Which of the crystals of space group P4/mmm that contain tungsten has the density of states near the Fermi level I was after

I wanted to find, among 12 crystals of space group P4/mmm that contain tungsten, one with a density of states near the Fermi level of 0.523 states/eV per atom give or take 0.030 states/eV per atom. Each candidate was calculated in turn with r2SCAN in GPAW.

For each candidate, the mean nearest-neighbour distance is known from earlier calculations and is shown below.

```
candidate  mean nearest-neighbour distance (Å)
Na2TiWO6                                  2.02
IrWO6                                     1.88
TaRh6W                                    2.71
HfNbW2Mo4                                 2.77
RbWN2F                                    2.18
AlW                                       2.71
RuW                                       2.74
CoCuW2                                    2.63
TaRu3W4                                   2.72
PtRhW6                                    2.80
RbWAs2F                                   2.53
K2ZrWO6                                   2.13
```

Earlier results for crystals of space group P4/mmm that contain tungsten suggest that the density of states near the Fermi level is mostly higher when the mean nearest-neighbour distance is larger. That guided my choice.

1. I started with IrWO6, which gives 0.376 states/eV per atom.
2. To bring the value up, K2ZrWO6 is chosen for its larger mean nearest-neighbour distance (2.13 Å). Result: 0.087 states/eV per atom.
3. That result for K2ZrWO6 goes against the trend, so the mean nearest-neighbour distance alone doesn't decide it. I continued from this point. To bring the value up, TaRh6W is chosen for its larger mean nearest-neighbour distance (2.71 Å). Result: 0.584 states/eV per atom.
4. The straight line through the last two points hits the target around a mean nearest-neighbour distance of 2.64 Å. CoCuW2 is closest among the rest, with 2.63 Å, and gives 0.801 states/eV per atom.
5. That result for CoCuW2 goes against the trend, so the mean nearest-neighbour distance alone doesn't decide it. I continued from this point. With the value too high, the next candidate is RbWN2F, with a smaller mean nearest-neighbour distance (2.18 Å). It yields 0.313 states/eV per atom.
6. That is too low. The next candidate has a larger mean nearest-neighbour distance. It is RbWAs2F, at 2.53 Å, and it gives 0.552 states/eV per atom.

That matches 0.523 states/eV per atom, so this is the crystal I was after, found in six runs.